This search targets a band gap of 5.740 eV, within 0.003 eV, for CsLuBr2Cl2 (R3m). The variable is the pressure, and HSE06@PBE calculations in GPAW 26.7.0 supply each value. We take the geometries from an earlier relaxation with r2SCAN. Only the settings 0, 0.5, 1, 1.5 and 2 GPa enter the calculations, so the answer must come from among them.

The search starts at 0 GPa, where the result is 5.456 eV.
Because the opening run already sits at the end of the range and falls short of the target, the search can only continue in one direction. The next run uses 1 GPa and yields 5.665 eV.
The two most recent runs define a straight line that meets the target at about 1.36 GPa. The run at 1.5 GPa, the nearest available setting, gives 5.731 eV.
The direction is right, but the step falls short. At 2 GPa, further along, we obtain 5.738 eV.
This meets the target of 5.740 eV within the tolerance, so no further runs are needed.